**A target bulk modulus sought within crystals of four elements**

From a set of 13 crystals of four elements, a crystal with a bulk modulus of 127.39 GPa (tolerance 9.00 GPa) is sought. The calculations are carried out with LDA in the unnamed code, for one candidate at a time.

For each candidate, the volume per atom is available from earlier work and appears in the table below.

```
candidate    structure  volume per atom (Å³)
MgZnIn4O8        F-43m                12.341
BaSrNb2O6        Fm-3m                12.937
ZnCd3Te2Se2       Cmm2                28.386
MgZn3Cd2Se6       P31m                23.936
HfSiGe2O8         C2/m                 9.454
Ba2TiRuO6       P4/mmm                12.109
BaLaTi2O6        Fm-3m                11.889
Cs2RbTaS8        I-42m                26.518
ZrHfAs3Se         P4mm                18.353
LaYI2O2           Imma                23.579
HfSiGe2O8         Cmm2                 9.537
Mg3Zn2CdSe6       P3m1                24.331
LiTa2AgO6          R32                11.032
```

Earlier results for crystals of four elements show that those with a larger volume per atom mostly have a lower bulk modulus. This trend guides the choice of the next candidate. Calculated first, LaYI2O2 gives a bulk modulus of 35.51 GPa. This lies below the target. With its smaller volume per atom of 18.353 Å³, ZrHfAs3Se is calculated next and gives 128.02 GPa. With this result inside the tolerance, the crystal sought has been found after two runs.